We ask which of 10 crystals that contain hafnium has a Young's modulus of 233.54 GPa, within 10.00 GPa. We compute the Young's modulus for one candidate at a time with HSE06 in the unnamed code. Known values of the formation energy, from earlier calculations, are listed for each candidate in the table.

```
candidate,structure,formation energy (eV/atom)
HfZn3Al2Ga,C2/m,-0.185
MgHfN2,P3m1,-1.428
HfTi2N,Cmmm,-1.095
HfMnIrGe,F-43m,-0.283
HfV3Co4,Im-3m,-0.322
Zr3HfCN3,Pm-3m,-1.662
Hf3C2N,I4/mmm,-1.362
HfV3C4,Pm-3m,-0.507
HfNb3CN3,Pm-3m,-1.136
HfMoSi2C4,P3m1,0.106
```

Among crystals that contain hafnium, those with a higher formation energy mostly have a lower Young's modulus, according to earlier results. The search uses this trend. We compute Hf3C2N first and obtain 501.97 GPa. This exceeds the target. The next candidate has a higher formation energy. We choose HfMnIrGe, with -0.283 eV/atom, which yields 280.49 GPa. A straight line through the last two results puts the target at a formation energy of about -0.054 eV/atom. Among the remaining candidates, HfZn3Al2Ga comes nearest, at -0.185 eV/atom. It gives 134.05 GPa. A total of three runs did not yield the wanted crystal. The search rule, together with these results, points to a formation energy between -0.283 eV/atom and -0.185 eV/atom. None of the untried candidates has a formation energy within these bounds. The result closest to the target was that of HfMnIrGe, at 280.49 GPa.